Matching a desired mean nearest-neighbour distance across crystals of space group R-3m

The aim is to identify one of 16 crystals of space group R-3m with a mean nearest-neighbour distance of 2.50 Å, accurate to 0.04 Å, and SevenNet-0 calculations in SevenNet 0.13.0 are carried out candidate by candidate.

Each candidate's mean atomic mass, known from the outset, is collected in the table that follows.

| candidate | mean atomic mass (u) |
|---|---|
| SrZrN2 | 52 |
| Co3Sn2Se2 | 82 |
| GdScTe2 | 114 |
| Mg2ZnCdO4 | 36 |
| Zr3HfS8 | 59 |
| YOF | 41 |
| LiBiS2 | 70 |
| NaAg4Sb2 | 100 |
| Sr2SO | 56 |
| Zr2CN | 52 |
| Zr4HfC2N3 | 61 |
| Al4Ni2PtRu | 65 |
| Hf4C3O | 96 |
| TiSn3S8 | 55 |
| TlBiTe2 | 167 |
| Eu2TeSe | 128 |

The choice of candidates was guided by earlier results for crystals of space group R-3m, in which a higher mean atomic mass is mostly accompanied by a larger mean nearest-neighbour distance. The search starts with Zr3HfS8, for which the calculation gives 2.70 Å. Too high a result leads next to Mg2ZnCdO4, whose mean atomic mass of 36 u is lower, and the calculation gives 2.18 Å. The value lies below the target, which points to a candidate whose mean atomic mass is higher. For Sr2SO, with 56 u, the result is 2.78 Å. As the result exceeds the target, the search turns to a crystal with a lower mean atomic mass, namely YOF (41 u), and obtains 2.34 Å. As the result falls short of the target, the search turns to a crystal with a higher mean atomic mass, namely TiSn3S8 (55 u), and obtains 2.52 Å. This crystal is therefore the one that was sought, and the search ended there.